Among 13 crystals that contain sulfur, one is sought whose Debye temperature equals 415 K within 10 K. Each candidate is calculated in turn with PBEsol in VASP.

For all candidates, the mean atomic mass is available in advance, as shown below.

```
candidate,mean atomic mass (u)
ZrSO (P2_13),46
Na4SeSO8 (F222),24
ZrS2 (I-42d),52
MgHgS2 (P3m1),72
Zn4CdSe3S2 (I-4m2),67
In4TeS3 (Pm),85
NbS (I4_1md),62
Mg2ZnCdS3O (Pm),42
BaMgS2 (R-3m),56
Hg2SeS (R3m),128
NbInS2O2 (P2_1),51
NaLi3S2 (Pn-3m),18
Ga2CuAsS2 (I-4m2),57
```

Earlier results for crystals that contain sulfur show that those with a higher mean atomic mass mostly have a lower Debye temperature. This guides the choice of candidates.

The search begins with ZrS2, and the calculation gives 138 K.

The result lies below the target, so the search turns to Na4SeSO8, whose mean atomic mass of 24 u is lower. Its calculated value is 375 K.

From the last two results, a linear estimate puts the target at a mean atomic mass of about 19 u. The best match among the remaining candidates is NaLi3S2, with 18 u. It gives 444 K.

The interval from 18 u to 24 u is where, according to the results and the guiding rule, the mean atomic mass of the wanted crystal should lie. None of the candidates not yet computed falls inside it, and the search therefore ended without a result. Its closest approach was NaLi3S2, at 444 K.